# In search of the right strain along [110] under uniaxial stress: the volume per atom of In5As4P (I-4m2)

At which strain along [110] under uniaxial stress does the volume per atom of In5As4P (I-4m2) reach 29.00 Å³, within 0.02 Å³? Calculations with PET-OMat-S in UPET 0.3.1 are used to answer this question. Calculations are available only at the following settings: -1.5, 0, +1.5 and +3 %.

The search begins at +1.5 %, where the result is 29.15 Å³. It is well established that stretching a crystal usually gives it more volume. As the current result was too high, the setting 0 % was the sensible next choice, and it returned 29.00 Å³. This meets the target within the tolerance, and two runs were needed in all.